We want to find the thickness of a film with (001) faces at which LiAlO2 (P4_12_12) has a band gap of 3.918 eV, within 0.020 eV. The runs are done with RPBE, using SIESTA. For the structures themselves we relied on a previous relaxation with PBEsol. It is worth stating the constraint explicitly: the only settings available for runs are 4.7, 7.8, 11 and 14.1 Å.

A first run at 14.1 Å yields 4.056 eV. With the first run at one end of the range and its value too high, there is only one direction left to search. 11 Å comes next and yields 4.017 eV. The last step went the right way but not far enough, so we go on to 7.8 Å. This gives 3.922 eV. With this the target of 3.918 eV is reached within the tolerance, and the search ends after three runs.